Matching a chosen electron affinity within films with (11-20) faces

Runs with AM05 in Quantum ESPRESSO 7.5 are made on 8 films with (11-20) faces, one candidate at a time, to find one with an electron affinity of 4.769 eV to within 0.060 eV. Before these calculations, all structures were relaxed with PBE. For each candidate, the band gap from previous calculations is listed below.

| candidate | crystal structure | film | band gap (eV) |
|---|---|---|---|
| GaBPN(11-20) | R3m | 9.6 Å | 0.87 |
| InN(11-20) | wurtzite | 9.0 Å | 0.39 |
| GaInSb2(11-20) | R3m | 11.4 Å | 0.45 |
| Li2NbBiO6(11-20) | R-3 | 10.5 Å | 0.80 |
| Si5Ge(11-20) | P3m1 | 7.8 Å, H-capped | 1.17 |
| BeTe(11-20) | wurtzite | 16.0 Å | 2.16 |
| NaBiTe2(11-20) | R-3m | 6.8 Å | 0.44 |
| CdHg2S3(11-20) | P3m1 | 8.5 Å | 0.95 |

The choice is steered by earlier results for films with (11-20) faces, in which band gap and electron affinity mostly move in opposite directions, a larger band gap going with a smaller electron affinity.

The first candidate is BeTe(11-20), and its electron affinity comes out as 3.006 eV. Too low. Moving to a smaller band gap, we try CdHg2S3(11-20) (0.95 eV), which gives 4.728 eV. This crystal meets the target of 4.769 eV, so no further candidates need checking.